At which biaxial strain in the (001) plane does the mean nearest-neighbour distance of TaNbO5 (P2/m) come to 1.929 Å, within 0.001 Å? Calculations with PET-MAD-S 1.6, run in UPET, are used to find out. Runs can be carried out at -1.5, -0.75, 0, +0.75 and +1.5 %, and nowhere in between.

A first run at 0 % yields 1.924 Å.

At this stage the result is too low. It is known that stretching a crystal usually moves its atoms apart, so the search moved to +0.75 %, which gave 1.928 Å.

This meets the target within the tolerance, so the search is complete after two runs.